At which share of Ca replaced by Li does the lattice parameter a of Ca (fcc) reach 5.4751 Å, within 0.0600 Å? Calculations with PBEsol in VASP 6.6.1 answer this. We can run at 0, 25, 75 and 100 % and at no other setting.

At 25 %, the starting value is 5.2473 Å. Since the value is too low and one run leaves the direction open, we test 0 % and get 5.4559 Å. The result is within tolerance, which ends the search after two runs.